## Share of Na replaced by K as a control on the longitudinal speed of sound of NaH (rock salt)

Which share of Na replaced by K gives NaH (rock salt) a longitudinal speed of sound of 4.671 km/s, within 0.070 km/s? We answer this with PBE calculations in GPAW. Runs are available at 0, 25, 50, 75 and 100 % and at no other setting, so the answer must be one of these.

We begin at 50 %, which gives 5.007 km/s. The value lies above the target. A single run gives no direction, so we add a second run at 75 %, which gives 4.700 km/s. That value lies close enough to the target, 4.671 km/s, and we stop after two runs.